Which of 13 crystals that contain sodium has an elastic constant C11 of 163.8 GPa, within 6.0 GPa? Candidates are run in turn with PET-OMat-S in UPET 0.3.1. The candidates and their volumes per atom, as obtained in earlier calculations, are listed here.

```
candidate,structure,volume per atom (Å³)
NaIrS2,P-3m1,18.42
Na6SiTe,P-6m2,29.26
NaCuS,P4/nmm,16.90
NaLiHfWO6,R3,11.85
KNa2As,Heusler,25.82
Na3AuCl4,I4/mmm,22.70
Na3SbTe4,Pm-3m,31.45
NaPbSb,P4/nmm,34.63
Na6CS,P-6m2,21.87
NaInPtPb,F-43m,21.39
KNaLi2Se2,P4mm,22.96
NaAg3Cl4,P-43m,28.33
Na2FeCoAs2,P-4m2,17.80
```

Guiding rule, from earlier results for crystals that contain sodium: the volume per atom and the elastic constant C11 mostly move in opposite directions, so a larger volume per atom points to a lower elastic constant C11.

1. The search begins with NaPbSb, for which the result is 23.6 GPa.
2. The value falls short of the target. Next is NaIrS2, which has a smaller volume per atom (18.42 Å³). Result: 166.8 GPa.

This crystal meets the target, and no further candidates need to be checked.